# Ga5As3P2 (Imm2): setting the lattice parameter b by share of Ga replaced by In

For Ga5As3P2 (Imm2), runs with PET-OMat-S in UPET search for the share of Ga replaced by In that brings the lattice parameter b to 19.951 Å, within 0.080 Å. At settings other than 0, 40, 60, 80 and 100 %, no runs can be done.

The search begins at 40 %, with a result of 20.562 Å. One point cannot show which way lowers the value, so a second run is made at 60 %: 20.952 Å. Following a straight line through the last two runs leads to about 9 %. At 0 %, nearest to that, the result is 19.987 Å. This falls within the tolerance, so the search for 19.951 Å ends with three runs.